A crystal of required maximum zone-centre phonon frequency without LO shift, sought among crystals of space group P3m1

Among 12 crystals of space group P3m1, one is sought whose maximum zone-centre phonon frequency without LO shift lies within 20.0 cm⁻¹ of 682.6 cm⁻¹. The maximum zone-centre phonon frequency without LO shift is obtained candidate by candidate from PET-OMat-S calculations in UPET. The following table gives, for each candidate, the bulk modulus as found in earlier calculations.

| candidate | bulk modulus (GPa) |
|---|---|
| HfV2WN4 | 307.6 |
| TaWMoP3 | 212.3 |
| GaNiCu | 128.8 |
| Hf2NbMoN4 | 266.1 |
| Al3SbAsP | 62.8 |
| NbVCN | 290.3 |
| MgCd2CuS4 | 56.1 |
| TiTa2AlCo8 | 196.9 |
| Zn3HgSeS3 | 58.4 |
| Ta3Nb5N8 | 327.3 |
| RuWN2 | 237.7 |
| TiAlCu | 97.0 |

The choice is guided by earlier results for crystals of space group P3m1, in which a higher bulk modulus is mostly accompanied by a higher maximum zone-centre phonon frequency without LO shift.

Starting with Zn3HgSeS3, one obtains 315.1 cm⁻¹. The value lies below the target, so NbVCN, whose bulk modulus of 290.3 GPa is higher, is calculated next, giving 693.8 cm⁻¹. The result falls within the tolerance of the target, so this is the crystal being sought.